## Finding the share of Sc replaced by Al that gives ScN (rock salt) a chosen heat capacity at 300 K

At which share of Sc replaced by Al does the heat capacity at 300 K of ScN (rock salt) reach 18.64 J/(K·mol of atoms), within 0.20 J/(K·mol of atoms)? Calculations with PBEsol in VASP answer this. Calculations are available only at 0, 50, 75 and 100 %.

A first run at 100 % yields 16.24 J/(K·mol of atoms). Too low at the end of the range: the first run leaves only one side to search. Running 50 % next gives 18.99 J/(K·mol of atoms). Since the results at 50 % and 100 % bracket the target, 75 % is tried next and gives 18.02 J/(K·mol of atoms). The target of 18.64 J/(K·mol of atoms) falls between the results for the adjacent settings 50 % and 75 %, and neither is within the tolerance. Interpolation gives about 59 %. Of the settings available, 50 % is closest, with 18.99 J/(K·mol of atoms).